For MnFeNi6 (P4/mmm), the biaxial strain in the (001) plane giving a mean nearest-neighbour distance of 2.508 Å within 0.004 Å is located by calculations with MEAM in LAMMPS. Calculations are available only at the following settings: -3, -2, -1 and 0 %.

At −2 %, the first run yields 2.458 Å. It is known that stretching a crystal usually moves its atoms apart. As the value was too low, the search moved to −1 %, and the result was 2.483 Å.

A linear estimate based on the last two runs points to about 0.0 %, and the nearest available setting, 0 %, yields 2.508 Å. This lies within the tolerance of the target value, and the search ends here.